The task is to find, among 10 sheets that contain hydrogen, one whose ionisation energy equals 5.588 eV to within 0.060 eV. Candidates are calculated one after another with HSE06@PBE, using GPAW 26.7.0. Relaxation of the crystal structures preceded these calculations and was carried out with r2SCAN+D3(BJ).

Each candidate's band gap is known from earlier work of this kind and is shown in the following table.

| candidate | form | band gap (eV) |
|---|---|---|
| Mg2H2O3 | single layer | 4.3 |
| AlHO2 | 2 layers | 6.0 |
| CdH2O2 | 4 layers | 3.5 |
| ZnCdH4O4 | 2 layers | 3.8 |
| CaH2O2 | 2 layers | 5.4 |
| MgCdH4O4 | 2 layers | 4.1 |
| SiH | 4 layers | 2.8 |
| LiHO | 3 layers | 5.5 |
| SnH4N2F2 | 2 layers | 4.8 |
| ZnH2O2 | 3 layers | 4.2 |

Earlier results for sheets that contain hydrogen show that those with a larger band gap mostly also have a higher ionisation energy, and this guides the choice among the candidates. The search starts with SiH, which gives 5.523 eV. Since the value is too low, the next candidate should have a larger band gap. CdH2O2, with 3.5 eV, gives 5.557 eV. With this value close to 5.588 eV, the search has found its crystal after two runs.